### The density of HfTiGe2 (Pmma) as a function of biaxial strain in the (001) plane: locating the target

The question for HfTiGe2 (Pmma) is at which biaxial strain in the (001) plane its density reaches 8.880 g/cm³, within 0.010 g/cm³. We are answering it with PBE calculations in VASP 6.6.1. The available settings are -1.5, -0.75, 0, +0.75 and +1.5 %, and nothing in between can be run.

The first run, at 0 %, gives 8.749 g/cm³. So far the result is too low. Since stretching a crystal usually lowers its density, we moved to -0.75 % next, and that gave 8.815 g/cm³.

A straight line through the last two runs reaches the target at about -1.49 %. The nearest setting we can use is -1.5 %, which gives 8.883 g/cm³. We are now within the tolerance of the target, so no further runs are needed. In total the search took three runs.

The table below lists every run described above, in the order in which it was done.

```
strain (%)  density (g/cm³)
0                     8.749
-0.75                 8.815
-1.5                  8.883
```